At what share of N replaced by As does the lattice parameter a of InN (wurtzite) come to 3.549 Å, to within 0.040 Å? I looked for it with PBEsol, run in the unnamed plane-wave code. The settings available to me are 0, 33.3, 66.7, 83.3 and 100 %, and nothing in between.

The first run, at 33.3 %, gives 3.775 Å. This is too high. I needed a second point to see the direction. At 66.7 % I get 4.033 Å.

From the last two runs, a linear estimate gives about 4 %. The closest available choice is 0 %. The result there is 3.537 Å. This is close enough to 3.549 Å. The search ends after three runs.

This table gives each run in the order I made it.

| share replaced (%) | a (Å) |
|---|---|
| 33.3 | 3.775 |
| 66.7 | 4.033 |
| 0 | 3.537 |